### Which biaxial strain in the (010) plane gives PdPt3Si4 (Pm) the wanted density

The aim is to find the biaxial strain in the (010) plane at which PdPt3Si4 (Pm) has a density of 11.139 g/cm³, to within 0.020 g/cm³. Calculations use MACE-MPA-0 in MACE. Only the settings -2, -1, 0, +1 and +2 % can be computed, and the search is restricted to them.

A first run at +1 % yields 10.985 g/cm³. The value so far is too low. Since stretching a crystal usually lowers its density, the next run moves to −1 %. It gives 11.142 g/cm³. The result is close enough to 11.139 g/cm³, and no further runs are needed. The runs suggest that exactly 11.139 g/cm³ corresponds to about −0.96 %.